The search is for one of 11 crystals of four elements with a maximum zone-centre phonon frequency without LO shift of 733.49 cm⁻¹, give or take 30.00 cm⁻¹. Each candidate is calculated in turn with PBE in VASP 6.6.1. Previous calculations provide a starting point: the mean nearest-neighbour distance of each candidate, shown here.

| candidate | mean nearest-neighbour distance (Å) |
|---|---|
| Lu2AlGaO6 (R3) | 1.978 |
| CsSbH2O4 (P2_1) | 1.526 |
| RbZr2InO6 (I-42m) | 2.200 |
| RbScPBr (R3m) | 2.890 |
| Ba2HfTiO6 (Amm2) | 2.144 |
| CsRbICl (P4mm) | 3.453 |
| Al2In3BN6 (P31m) | 1.830 |
| K2InAuBr6 (Fm-3m) | 2.992 |
| LaScSb2O6 (R3m) | 2.048 |
| NaLiTa2O6 (P4/mmm) | 2.147 |
| KLaTeS (R3m) | 3.123 |

Past results for crystals of four elements point the way, since a larger mean nearest-neighbour distance in these crystals has mostly come with a lower maximum zone-centre phonon frequency without LO shift. Our first calculation, for CsRbICl, gives 89.44 cm⁻¹. That is too low, so the next pick has a smaller mean nearest-neighbour distance: K2InAuBr6, at 2.992 Å. It gives 155.64 cm⁻¹. That falls short of the target, which points to a smaller mean nearest-neighbour distance. The choice is NaLiTa2O6, with a mean nearest-neighbour distance of 2.147 Å, and it comes out at 890.94 cm⁻¹. A straight line through the last two results puts the target at a mean nearest-neighbour distance of about 2.328 Å. Of the crystals left, RbZr2InO6 comes closest, at 2.200 Å, and it gives 749.05 cm⁻¹. So this is the crystal we set out to find, and it took four runs to get there.